### NaCl (rock salt): finding the right share of Cl replaced by Br for a target effective electron mass

Looking for the share of Cl replaced by Br that puts the effective electron mass of NaCl (rock salt) at 0.355 mₑ to within 0.004 mₑ, using PBEsol calculations in VASP 6.6.1. The available settings are limited to 0, 25, 50, 75 and 100 %, and the answer must be sought among these.

We started at 25 % and got 0.366 mₑ. That is too high, and one run doesn't show which way to go, so we tried 0 % next. It gives 0.388 mₑ.

That went the wrong direction. Next is 50 % on the other side, which gives 0.345 mₑ. The target of 0.355 mₑ falls between the results for 25 % and 50 %, two neighbouring settings, but neither is within the tolerance. The closest is 50 %, at 0.345 mₑ. A straight line between the two results reaches 0.355 mₑ at about 38 %.